At what biaxial strain in the (0001) plane does the band gap of Sn4Se3S5 (R3m) reach 1.180 eV, within 0.020 eV? Calculations with HSE06@PBE in GPAW 26.7.0 answer the question. These calculations start from structures relaxed with LDA. Runs were possible at a fixed set of values, namely -1.6, -0.8, 0, +0.8 and +1.6 %.

The first run, at +1.6 %, gives 1.329 eV. Starting at one end of the range gave a value above the target. The search can now only go in one direction. It continues with +0.8 %. The result there is 1.256 eV. By a linear estimate, the target lies near -0.03 %. The next run uses the closest setting, 0 %. It returns 1.166 eV. This result is close enough to the target of 1.180 eV. The search is over after three runs.